Among 9 crystals that contain arsenic, a crystal with an effective electron mass of 0.133 mₑ, within 0.004 mₑ, was sought. The effective electron mass was calculated for one candidate at a time with PBEsol in VASP.

For each candidate, the band gap is available from earlier calculations and is given in the following table.

| candidate | band gap (eV) |
|---|---|
| AlIn4As2P3 (Cm) | 0.564 |
| AlGaInAs3 (Pc) | 0.461 |
| LiInAsCl (R3m) | 0.886 |
| Sr3AsN (Pnma) | 0.682 |
| Al4In6SbAs8P (P1) | 0.405 |
| AlTlAsP (Cc) | 0.396 |
| Al3GaInAs5 (Cm) | 0.896 |
| B4Sb2AsP (Cm) | 0.568 |
| Al5Sb3As2 (I-4m2) | 0.715 |

Among crystals that contain arsenic, a larger band gap has mostly gone with a larger effective electron mass in earlier results, and the selection was made accordingly.

Starting with AlIn4As2P3, the effective electron mass comes out as 0.051 mₑ. This is below the target, so a crystal with a larger band gap was chosen next: Al5Sb3As2, whose band gap is 0.715 eV. It gives 0.130 mₑ. The result matches the target of 0.133 mₑ within the tolerance, so this is the crystal sought.